The question here is which of 13 films with (110) faces that contain nitrogen has a surface energy of 2.508 J/m², within 0.070 J/m². The surface energy is calculated with r2SCAN in VASP, one candidate at a time.

For reference, these are the mean nearest-neighbour distances of the candidates, known from earlier calculations:

| candidate | crystal structure | film | mean nearest-neighbour distance (Å) |
|---|---|---|---|
| LiSi2N3(110) | Cmc2_1 | 9.2 Å | 1.74 |
| ZrTiN2(110) | P4/mmm | 11.0 Å | 2.16 |
| InN(110) | zinc blende | 10.6 Å | 2.13 |
| Nb2Cr2CN(110) | P4mm | 4.3 Å | 2.06 |
| Ca2AuN(110) | Cmcm | 3.4 Å | 2.33 |
| ScAlN2(110) | P4/mmm | 19.3 Å | 2.11 |
| MgTaN2(110) | P4/mmm | 10.9 Å | 2.11 |
| SrCaN(110) | P2/m | 9.5 Å | 2.41 |
| Mg3BN3(110) | P4/mmm | 10.9 Å | 1.74 |
| ZrHf2CN2(110) | I4mm | 6.8 Å | 2.22 |
| ZrTiCN(110) | P4/mmm | 9.0 Å | 2.15 |
| SiN2(110) | Pa-3 | 7.9 Å | 1.60 |
| AlN(110) | zinc blende | 9.3 Å | 1.84 |

What helps here is that, for films with (110) faces that contain nitrogen, earlier results show a larger mean nearest-neighbour distance mostly going with a lower surface energy. I picked candidates on that basis. The first candidate was Ca2AuN(110), with a surface energy of 0.884 J/m². That is too low, so the next candidate has a smaller mean nearest-neighbour distance: Nb2Cr2CN(110), with 2.06 Å. It gave 2.099 J/m². The result lies below the target. The next candidate was AlN(110), with a smaller mean nearest-neighbour distance of 1.84 Å, and it gave 2.544 J/m². Since that is close enough to 2.508 J/m², this crystal is the one the search was meant to find, and the search ends after three runs.